Here is a search problem. For Mo2Se3S (single layer), at which strain along a shortest lattice vector under uniaxial stress does the minimum direct gap come to 1.554 eV within 0.006 eV? The runs use PBEsol in GPAW. Only the settings 0, +0.8, +1.6 and +3.2 % are open to us, so we work with these.

Our first try is at 0 %, and it comes out at 1.589 eV.

We began at one end of the range and got a value above the target. The search can only continue in one direction now. Trying +1.6 % gives 1.538 eV.

Using a linear estimate through the last two points gives about +1.10 %. The nearest setting is +0.8 %, and there the value is 1.567 eV.

The target of 1.554 eV lies between the results for +0.8 % and +1.6 %, which are neighbours among the available settings, but neither result is within the tolerance. The closest is +0.8 %, with 1.567 eV. A straight line between the two results would reach the target at about +1.16 %.